The question for Co (fcc) is at which thickness of a film with (111) faces its mean nearest-neighbour distance reaches 2.454 Å, within 0.003 Å. We answer it with PBE calculations in the unnamed plane-wave code. The calculations can only be run at the following settings: 4.1, 8.1, 12.2 and 16.2 Å.

We start at 4.1 Å and obtain 2.395 Å. Since the first run, made at the end of the range, gave a value that was too low, every setting that could raise it lies on the same side. We take 8.1 Å next and find 2.428 Å. The change was in the right direction, yet too small. Going further, to 12.2 Å, gives 2.444 Å. The last step went the right way but not far enough, so the next run is at 16.2 Å, further on. It gives 2.454 Å. With this value inside the tolerance, the search is complete after four runs.

For reference, the runs described in this section are gathered below, listed in the order in which they were performed.

| thickness (Å) | mean nearest-neighbour distance (Å) |
|---|---|
| 4.1 | 2.395 |
| 8.1 | 2.428 |
| 12.2 | 2.444 |
| 16.2 | 2.454 |